At which share of C replaced by N does NbC (rock salt) reach a lattice parameter a of 4.48 Å, to within 0.01 Å? This is settled by r2SCAN calculations run in the unnamed code. Available settings for the runs: 0, 25, 50, 75 and 100 %, and no others.

Starting point 100 % yields 4.41 Å. With the starting run at the edge of the range and its value too low, all remaining candidates lie on one side. Result for 50 %: 4.45 Å. The value moved toward the target without reaching it. A run further along, at 25 %, returns 4.46 Å. Going further in the same direction, to 0 %, gives 4.48 Å, since the last step did not go far enough. That is within tolerance, so the search stops here.